**The share of In replaced by Sc that gives InCuO2 (R-3m) a chosen lattice parameter a**

For InCuO2 (R-3m), the aim is to locate the share of In replaced by Sc at which the lattice parameter a equals 3.362 Å within 0.006 Å. The runs below were done with optPBE-vdW in VASP 6.6.1. For this question the available runs cover 0, 33.3, 66.7 and 100 % only.

The search begins at 33.3 %, where the result is 3.327 Å.

This is too low, and since a single run does not show which way to go, a second one is made at 0 %, giving 3.360 Å. With this the result falls inside the tolerance, so no further runs are needed.